Objective: an effective electron mass of 1.04 mₑ ± 0.01 mₑ for MnCuO2 (P-1), reached by adjusting the pressure. Method: LAK, run in VASP 6.6.1. Structures used here come from an earlier relaxation with PBEsol. Calculations are restricted to the settings 0, 2.5, 5 and 10 GPa.

Starting at 0 GPa, the result is 1.09 mₑ. Setting 2.5 GPa was chosen next. The first run, at the end of the available range, had given a value above the target, which leaves only settings on one side. The run with 2.5 GPa gives 1.07 mₑ. Fitting a straight line to the last two results puts the target near 6.2 GPa. A run at 5 GPa, the nearest available setting, yields 1.04 mₑ. This is within tolerance of the target, and the search ends.